This search runs through 8 crystals that contain copper one at a time, calculating the Grüneisen parameter with PBEsol in VASP, until one gives 2.870 within 0.050.

The table lists the formation energy of every candidate, taken from earlier calculations.

| candidate | structure | formation energy (eV/atom) |
|---|---|---|
| CuPt | P4/mmm | -0.115 |
| GaCuSe2 | I-42d | -0.460 |
| Zn2BeCu3 | P-3m1 | -0.058 |
| TiAlCuIr | F-43m | -0.660 |
| Al2CuRh | P4/mmm | -0.657 |
| Ba2CuClO2 | R-3m | -2.194 |
| Cu2Au | cubic Laves | 0.017 |
| Cu2HgSiSe4 | I-42m | -0.281 |

Previous results on crystals that contain copper indicate that the Grüneisen parameter is mostly larger when the formation energy is higher. This trend directs the search. The first candidate is Cu2HgSiSe4. Its Grüneisen parameter comes out as 0.876. Since the value is below the target, the search moves to a higher formation energy. Zn2BeCu3, at -0.058 eV/atom, yields 2.226. Too low. A crystal with a higher formation energy is chosen, Cu2Au (0.017 eV/atom), and gives 2.858. This matches 2.870 within the tolerance. The search ends here.